Matching a set band gap among crystals of space group R-3

Using HSE06 in VASP 6.6.1, candidates from 12 crystals of space group R-3 are calculated in turn to find a band gap of 7.6 eV, within 0.3 eV. Geometries come from an earlier relaxation with PBEsol.

For guidance, the known mean atomic mass of all candidates:

<table>
<tr><th>candidate</th><th>mean atomic mass (u)</th></tr>
<tr><td>ZnCdC2O6</td><td>30</td></tr>
<tr><td>ScInBi2O6</td><td>67</td></tr>
<tr><td>NiF3</td><td>29</td></tr>
<tr><td>TiZnO3</td><td>32</td></tr>
<tr><td>Ti3MnS6</td><td>39</td></tr>
<tr><td>MgSiO3</td><td>20</td></tr>
<tr><td>La2CrFeO6</td><td>48</td></tr>
<tr><td>MgGeO3</td><td>29</td></tr>
<tr><td>MgSnO3</td><td>38</td></tr>
<tr><td>La2AlGaO6</td><td>47</td></tr>
<tr><td>LiAsF6</td><td>24</td></tr>
<tr><td>Pd3PtAs8</td><td>93</td></tr>
</table>

Among crystals of space group R-3, a higher mean atomic mass has mostly gone with a smaller band gap in earlier results, so that guides which candidate to try.

1. NiF3 is calculated first and gives 0.8 eV.
2. Since the value is too low, MgSiO3 is tried next for its lower mean atomic mass of 20 u. It gives 8.0 eV.
3. A straight line through the last two results puts the target at a mean atomic mass of about 20 u. Of those left, LiAsF6 comes nearest (24 u) and gives 7.6 eV.

That matches the target of 7.6 eV within the tolerance. Search done after three runs.